## CaF2 (fluorite): setting the band gap by pressure

Target: a band gap of 7.855 eV ± 0.050 eV for CaF2 (fluorite), by adjusting the pressure. Calculations: RPBE+D3, PySCF. Before these calculations, all structures had been relaxed with PBEsol. Runs are only possible at the settings 0, 4, 8 and 16 GPa.

The first run, at 4 GPa, gives 8.095 eV. That is too high, and one run does not show which way to go, so a second run is made at 0 GPa. It gives 7.821 eV. That is close enough to the target of 7.855 eV, and no further runs are needed. By interpolation, the setting for exactly 7.855 eV is about 0.50 GPa.